Among 12 crystals that contain indium, we looked for one with an onset of strong absorption of 0.674 eV, within 0.100 eV. The onset of strong absorption was calculated with PBEsol in VASP 6.6.1, candidate by candidate.

The band gap of every candidate was already known from earlier calculations. Here they are.

```
candidate            structure  band gap (eV)
Al7InN8                  P-3m1           3.68
In12FeOs3                 Amm2           0.21
TaNbIn2O8                   P2           3.35
TaInSn2O6                Fm-3m           1.86
LaInO3        cubic perovskite           1.94
Sc2In2P3F3                  C2           0.36
Mg4GaInAg2S8              Amm2           1.84
InGaZnO4                   R3m           1.16
In3Fe                 P4_2/mnm           0.16
ScInAg2S4                 P2/m           0.82
Sc2In2N3F3                  C2           1.72
In6FeOs                 Pmn2_1           0.21
```

The choice followed earlier results for crystals that contain indium. In these, the onset of strong absorption was mostly higher where the band gap was larger. A first calculation on In12FeOs3 gave an onset of strong absorption of 0.848 eV. That was too high. So a crystal with a smaller band gap came next: In3Fe, with 0.16 eV. It gave 0.600 eV. This crystal met the target of 0.674 eV. The search ended.